We used VASP with PBEsol to work out which biaxial strain in the (001) plane gave AlBN2 (Pca2_1) a minimum direct gap of 4.741 eV, allowing 0.040 eV either way. Only the settings -3, -1.5, 0, +1.5 and +3 % are admissible for the calculations.

We started at 0 % and got 4.315 eV.

That was too low, and from one run we could not tell which way to move, so we ran a second one at +3 %. It gave 3.798 eV.

Joining the last two results with a straight line pointed to about -2.5 % for the target. The run at -3 %, the nearest available setting, gave 4.824 eV.

Between -3 % and 0 % the result crossed the target, so -1.5 % came next. That run gave 4.638 eV.

We had bracketed 4.741 eV between the neighbouring settings -3 % and -1.5 %, but both results missed it by more than the tolerance. -3 % was the closer, with 4.824 eV. If we drew a straight line between the two, it met the target at around -2.3 %.